To find which of 11 films with (11-20) faces that contain nitrogen has a density of states near the Fermi level within 0.01 states/eV per atom of 0.62 states/eV per atom, I calculated the candidates in turn with PBE, using CP2K 2026.2.

From earlier calculations, the mean nearest-neighbour distance of each candidate is already known:

\begin{tabular}{lrrr}
\hline
candidate & crystal structure & film & mean nearest-neighbour distance (Å) \\
\hline
TiMoN2(11-20) & P-3m1 & 9.9 Å & 2.0887 \\
Ca2N(11-20) & R-3m & 3.6 Å & 2.2173 \\
Ba4Ca6N5(11-20) & – & 9 Å, Ba at the surface & 2.3907 \\
WN(11-20) & WC type & 7.1 Å & 2.1321 \\
NbN(11-20) & WC type & 7.3 Å & 2.1578 \\
ZrNb2N3(11-20) & – & 9 Å, Zr at the surface & 2.1846 \\
Nb2InN3(11-20) & – & 9 Å, In at the surface & 2.1491 \\
Nb2N(11-20) & P-31m & 10.5 Å & 2.1291 \\
HfNb2N3(11-20) & – & 9 Å, Hf at the surface & 2.1623 \\
NbVN2(11-20) & P3m1 & 7.8 Å & 1.9177 \\
TaN(11-20) & WC type & 8.8 Å & 2.1522 \\
\hline
\end{tabular}

For films with (11-20) faces that contain nitrogen, previous results suggest that a larger mean nearest-neighbour distance tends to mean a lower density of states near the Fermi level, and I picked candidates accordingly.

The first crystal I calculated was NbN(11-20), which gave 0.55 states/eV per atom. Too low. Next I took Nb2N(11-20), whose mean nearest-neighbour distance is smaller (2.1291 Å), and got 0.64 states/eV per atom. A linear estimate from the two latest results gives a mean nearest-neighbour distance near 2.1355 Å. I picked WN(11-20), whose mean nearest-neighbour distance of 2.1321 Å is closest, and found 0.62 states/eV per atom. That makes this the crystal I was after, matching 0.62 states/eV per atom closely enough.